Searching over the pressure to reach a target lattice parameter c for ZnCdW2O8 (P2)

We searched for the pressure at which ZnCdW2O8 (P2) had a lattice parameter c of 5.1027 Å, allowing a deviation of 0.0070 Å. All runs used PET-OMat-S in UPET. We could only run calculations at 0, 5, 10 and 20 GPa, so we limited the search to these settings.

At 5 GPa, the first calculation gave 5.0866 Å.

We were too low at this stage. Since pressure usually shortens the lattice parameters, we moved to 0 GPa, on the side that should correct this. That run gave 5.1232 Å.

No available setting gave a value within the tolerance. The target of 5.1027 Å was between the results for 0 GPa and 5 GPa, and since these two were neighbours, there was nothing left to test between them. We recorded 5 GPa as the closest, with 5.0866 Å, and noted that a straight line between the two results crossed the target at about 2.8 GPa.